We wish to determine the biaxial strain in the (001) plane that brings the density of states near the Fermi level of Ba2HfRuO6 (P4/mmm) to 0.181 states/eV per atom, to within 0.004 states/eV per atom. The calculations are made in GPAW with r2SCAN. The calculations can be carried out only at the following settings: -1.6, -0.8, 0, +0.8 and +1.6 %.

We begin at −1.6 % and obtain 0.157 states/eV per atom. With the first run at an end of the range and its result too low, the remaining candidates lie on one side. −0.8 % is run next and gives 0.178 states/eV per atom. This is within the tolerance of the target, so the search ends here after two runs.